## Selection of tin vacancies in crystals that contain oxygen by defect formation energy

This entry searches 12 tin vacancies in crystals that contain oxygen for a defect formation energy of 13.0 eV, within 0.4 eV. Each candidate is calculated in turn with r2SCAN in the unnamed plane-wave code.

The maximum shifts of a host atom of the candidates come from earlier calculations. They are as follows.

| candidate | crystal structure | defect | max. shift of a host atom (Å) |
|---|---|---|---|
| SnSiO4 | C222_1 | Sn vacancy, cell of 23 atoms | 0.9 |
| MgSnO2 | P2_1/m | Sn vacancy, cell of 31 atoms | 0.6 |
| Si3Sn9O16 | C222 | Sn vacancy (site 2 of 3), cell of 27 atoms | 0.4 |
| GeSn3O8 | P2/m | Sn vacancy (site 1 of 2), cell of 47 atoms | 0.1 |
| Cd3Cu2Sn3O8 | C2 | Sn vacancy (site 1 of 2), cell of 31 atoms | 1.7 |
| SiGeSn2O8 | P2 | Sn vacancy (site 1 of 2), cell of 47 atoms | 0.1 |
| Ba2ZrSnO6 | Fm-3m | Sn vacancy, cell of 39 atoms | 0.1 |
| Ba3ZrSn2O9 | P-3m1 | Sn vacancy, cell of 44 atoms | 0.3 |
| Mg2GeSnO6 | R3 | Sn vacancy, cell of 39 atoms | 0.4 |
| MgZnSn2O6 | R3 | Sn vacancy (site 1 of 2), cell of 39 atoms | 0.3 |
| Ba2TiSnO6 | Amm2 | Sn vacancy, cell of 39 atoms | 0.3 |
| Os3Sn15O14 | Cm | Sn vacancy (site 5 of 11), cell of 31 atoms | 0.4 |

Among tin vacancies in crystals that contain oxygen, those with a larger maximum shift of a host atom mostly have a lower defect formation energy. The search uses this as a guide. The search starts with the Sn vacancy in Ba2TiSnO6. The result is 11.5 eV. Below the target. The search turns to the Sn vacancy in GeSn3O8, whose maximum shift of a host atom is 0.1 Å, a smaller value. Its result is 13.2 eV. This crystal is the one sought. The search ends.